**Which biaxial strain in the (0001) plane gives the wanted density for GaIn3AsP3 (R3m)**

Target: a density of 4.73 g/cm³ for GaIn3AsP3 (R3m), within 0.01 g/cm³. I vary the biaxial strain in the (0001) plane and calculate with MACE-MPA-0+D3(BJ), using MACE. My choice is limited to -2, -1, 0, +1 and +2 %.

The first run, at 0 %, gives 4.80 g/cm³. The value so far is too high. Since stretching a crystal usually lowers its density, I moved to +1 %, which gave 4.73 g/cm³. That meets the target of 4.73 g/cm³, and I end the search.